Our aim is a minimum direct gap of 4.37 eV for ZrHf3O8 (Pmm2), within 0.02 eV. The setting to vary is the biaxial strain in the (001) plane, and each run is a PBE calculation in VASP. Runs can be done at -1.6, -0.8, 0, +0.8 and +1.6 %, but not at any setting in between or beyond.

We start at 0 % and get 4.50 eV. That is too high, and one run does not show which way to go, so a second run is made at -1.6 %. It gives 4.56 eV. Going this way did not help, so we try the other side at +1.6 % and get 4.21 eV. Since the results at 0 % and +1.6 % bracket the target, we try +0.8 %, which lies between them, and get 4.38 eV. This lies within the tolerance, and we stop here after four runs.